## Mean nearest-neighbour distance of BaTeS2 (P-42_1m) as a function of thickness of a film with (100) faces

This search determines the thickness of a film with (100) faces that gives BaTeS2 (P-42_1m) a mean nearest-neighbour distance of 2.6563 Å within 0.0006 Å. Each run is a MACE-MPA-0+D3(BJ) calculation in MACE. No runs can be made at settings other than 3.6, 7.2, 10.8 and 14.4 Å.

A first run at 3.6 Å yields 2.6445 Å. Starting from an extreme setting gave a value that is too low. That leaves settings on one side only, and the next run, with 10.8 Å, gives 2.6535 Å.

Moving further in the same direction to 14.4 Å gives 2.6567 Å. This is within the tolerance, and the search ends here.

For reference, all runs are tabulated below in the order of execution.

\begin{tabular}{lr}
\hline
thickness (Å) & mean nearest-neighbour distance (Å) \\
\hline
3.6 & 2.6445 \\
10.8 & 2.6535 \\
14.4 & 2.6567 \\
\hline
\end{tabular}